Which of these 13 crystals that contain germanium reaches an effective hole mass of 0.605 mₑ, within 0.050 mₑ? Candidates are calculated singly with rev-vdW-DF2 in Quantum ESPRESSO.

Start from band gap, known for each candidate from earlier calculations.

| candidate | structure | band gap (eV) |
|---|---|---|
| GeSnO2 | Aem2 | 1.537 |
| Ge3Te2Se | P3m1 | 0.604 |
| GeP | C2/m | 0.364 |
| GeSnBi4Te8 | C2/m | 0.396 |
| GeSnS2 | P1 | 0.896 |
| TlGeF3 | P2_1/m | 3.331 |
| GeBiSbTe4 | P2_1/m | 0.371 |
| Y2Ge2Te5 | P-3m1 | 0.923 |
| Ge4SeS3 | Imm2 | 0.441 |
| Ge3SnCl8 | P-6m2 | 1.964 |
| Ge2Bi2Te4S | R3m | 0.450 |
| Ge3SnI8 | P-6m2 | 1.167 |
| Ge4Te3Se | Pmc2_1 | 0.487 |

For crystals that contain germanium, earlier results show that those with a larger band gap mostly have a larger effective hole mass, so the choice follows band gap. The search begins with Ge4Te3Se, giving 0.111 mₑ. This is too low, so a crystal with a larger band gap comes next: Ge3SnI8, with a band gap of 1.167 eV. It gives 1.118 mₑ. By a straight line through the last two points, the target needs a band gap near 0.821 eV. GeSnS2, with 0.896 eV, is closest among the rest and yields 0.407 mₑ. A straight line through the last two results puts the target at a band gap of about 0.971 eV. Of the crystals left, Y2Ge2Te5 comes nearest (0.923 eV), and it gives 0.624 mₑ. This is the one looked for. It agrees with 0.605 mₑ within the tolerance.